## Finding the strain along [11-20] under uniaxial stress that gives MgAl2C2 (P-3m1) a chosen minimum direct gap

Let me now determine at which strain along [11-20] under uniaxial stress the minimum direct gap of MgAl2C2 (P-3m1) equals 4.229 eV to within 0.010 eV. I calculate it with GLLB-SC, running GPAW. Before these calculations, the structures had been relaxed with another method, namely PBEsol. The runs I have available cover -3, -2, -1 and 0 % and nothing in between.

My first calculation is at -1 %. It gives 4.325 eV. The value is too high. With only one run I cannot yet tell in which direction to move, so I make a second run at -3 %, which gives 4.077 eV. Drawing a straight line through the last two results, I expect the target near -1.8 %. I take the closest available setting, -2 %, and get 4.228 eV. That is within the tolerance, so I stop here.

All the runs I went through are set out below in the order in which they were done.

```
strain (%)	minimum direct gap (eV)
-1	4.325
-3	4.077
-2	4.228
```